**Searching crystals with the zinc-blende structure for a chosen mean nearest-neighbour distance**

One by one, 12 crystals with the zinc-blende structure are calculated with BEEF-vdW in VASP, with the goal of finding a mean nearest-neighbour distance of 1.837 Å within 0.030 Å.

The known mean atomic mass of each candidate is shown below.

```json
[
  {"candidate": "SiGe", "mean atomic mass (u)": 50},
  {"candidate": "TaGe", "mean atomic mass (u)": 127},
  {"candidate": "GaN", "mean atomic mass (u)": 42},
  {"candidate": "GaP", "mean atomic mass (u)": 50},
  {"candidate": "CoN", "mean atomic mass (u)": 36},
  {"candidate": "CaTe", "mean atomic mass (u)": 84},
  {"candidate": "NiN", "mean atomic mass (u)": 36},
  {"candidate": "GaAs", "mean atomic mass (u)": 72},
  {"candidate": "InP", "mean atomic mass (u)": 73},
  {"candidate": "BeTe", "mean atomic mass (u)": 68},
  {"candidate": "MnN", "mean atomic mass (u)": 34},
  {"candidate": "InAs", "mean atomic mass (u)": 95}
]
```

Earlier results for crystals with the zinc-blende structure show that those with a higher mean atomic mass mostly have a larger mean nearest-neighbour distance. This trend guides the choice among the candidates.

The search starts with BeTe, whose mean nearest-neighbour distance is found to be 2.463 Å. This is too high, so a crystal with a lower mean atomic mass is chosen next: MnN, with a mean atomic mass of 34 u. It gives 1.852 Å. Since this result falls within the tolerance, this is the crystal that was sought, found after two runs.